At which biaxial strain in the (001) plane does the density of SiGe3Sn4 (Cm) reach 5.246 g/cm³, within 0.020 g/cm³? Calculations with PET-OMAD-S in UPET 0.3.1 are used to find out. For this, the options are -3, -1.5, 0, +1.5 and +3 %, with nothing outside that list.

At 0 %, the first result is 5.324 g/cm³. +3 % comes next, because the value is too high and stretching a crystal usually lowers its density. This run gives 5.152 g/cm³. A linear estimate from the last two runs points to about +1.4 %. The closest setting we can use is +1.5 %, and it gives 5.234 g/cm³. This result is within tolerance, and the search is done.

All of the runs above appear in the following table, in order of execution.

\begin{tabular}{lr}
\hline
strain (\%) & density (g/cm³) \\
\hline
0 & 5.324 \\
3 & 5.152 \\
1.5 & 5.234 \\
\hline
\end{tabular}